# Screening cadmium-doped crystals by substitution energy

From 10 cadmium-doped crystals, find one with a substitution energy of 3.69 eV, to within 0.20 eV. Candidates are calculated singly with MACE-MPA-0 in MACE 0.3.16.

Given data: the change in volume per atom of every candidate, taken from earlier calculations.

| candidate | crystal structure | defect | change in volume (%) |
|---|---|---|---|
| ZrAl2 | P6_3/mmc | Cd-doped, cell of 36 atoms | 0.868 |
| BaLaGaO4 | P2_12_12_1 | Cd-doped, cell of 28 atoms | 1.693 |
| Li3Ga2Ag3 | P-6m2 | Cd-doped, cell of 24 atoms | 1.340 |
| AgPd2Sn | P4/mmm | Cd-doped, cell of 32 atoms | 1.035 |
| Li2Mg | Cmcm | Cd-doped, cell of 36 atoms | -0.781 |
| GaInAsP | P3m1 | Cd-doped, cell of 32 atoms | -0.119 |
| Ag | fcc | Cd-doped, cell of 27 atoms | 0.559 |
| Al3GaO6 | R-3 | Cd-doped, cell of 40 atoms | 2.672 |
| LaAgPbSb | P4/nmm | Cd-doped, cell of 32 atoms | 0.423 |
| GaIn3P4 | Amm2 | Cd-doped, cell of 32 atoms | -0.159 |

For cadmium-doped crystals, earlier results suggest that a larger change in volume per atom mostly comes with a higher substitution energy. The candidates are picked with this in mind. The search begins with Cd-doped GaIn3P4, which gives 0.26 eV. Too low. Next is Cd-doped BaLaGaO4, chosen for its larger change in volume per atom of 1.693 %, and it gives 3.62 eV. This is the crystal that was looked for, so the search ends here.